Among 8 crystals that contain lanthanum, we look for an elastic constant C44 of 51.8 GPa with a tolerance of 1.0 GPa. The elastic constant C44 of each candidate is calculated with PW91 in SIESTA, one at a time.

Each candidate's mean nearest-neighbour distance is known from earlier calculations. The values are:

| candidate | structure | mean nearest-neighbour distance (Å) |
|---|---|---|
| LaO | rock salt | 2.59 |
| LiLaAg2 | P4/mmm | 3.11 |
| LaGa2 | P6/mmm | 2.79 |
| LaH2 | fluorite | 2.45 |
| LaP | rock salt | 3.03 |
| LaAg | CsCl type | 3.29 |
| LaZnPt2 | P4/mmm | 2.84 |
| LaN | rock salt | 2.66 |

For crystals that contain lanthanum, earlier results give a useful rule: when the mean nearest-neighbour distance is larger, the elastic constant C44 is mostly lower. The choice below follows this rule.

1. Starting with LiLaAg2, we obtain 25.2 GPa.
2. The value is short of the target, so a crystal with a smaller mean nearest-neighbour distance comes next. For LaN, with 2.66 Å, the result is 75.8 GPa.
3. From the last two results, a straight line points to a mean nearest-neighbour distance near 2.87 Å. LaZnPt2 is nearest among those left, with 2.84 Å, and gives 24.3 GPa.
4. Linear estimate: a mean nearest-neighbour distance of about 2.74 Å. Nearest candidate left: LaGa2, with 2.79 Å. Result: 52.2 GPa.

The value is within the tolerance. This crystal is therefore the one sought, and the search ends after four runs.